Finding a target volume per atom among crystals that contain tungsten

Among 13 crystals that contain tungsten, one with a volume per atom of 16.20 Å³ (tolerance 0.20 Å³) is wanted. Candidates are calculated singly with r2SCAN in the unnamed plane-wave code.

For all candidates, the mean atomic mass is known in advance:

```
candidate                 mean atomic mass (u)
AgWO3 (cubic perovskite)                 67.94
CoWMo2Si8 (Immm)                         54.95
TaWMoAs3 (P3m1)                         114.25
WMoSi2Ge2 (P4/mmm)                       80.20
WMo3N4 (Fdd2)                            65.96
TaWMo2CN3 (P3m1)                         76.34
TiWC (I-4m2)                             81.24
WMo2 (P-3m1)                            125.25
WMoN2 (R3)                               76.95
HfWSi2 (P-6m2)                          104.62
TiW3 (P4/mmm)                           149.85
WMo (Cmme)                              139.90
NbW2Mo (Pmmm)                           139.13
```

In earlier results for crystals that contain tungsten, the volume per atom is mostly larger where the mean atomic mass is higher. The search relies on this within these crystals.

1. Starting with CoWMo2Si8, we obtain a volume per atom of 13.02 Å³.
2. The value falls short. HfWSi2, with a higher mean atomic mass of 104.62 u, is tried next and gives 16.26 Å³.

This crystal meets the target of 16.20 Å³ within tolerance, so the search stops.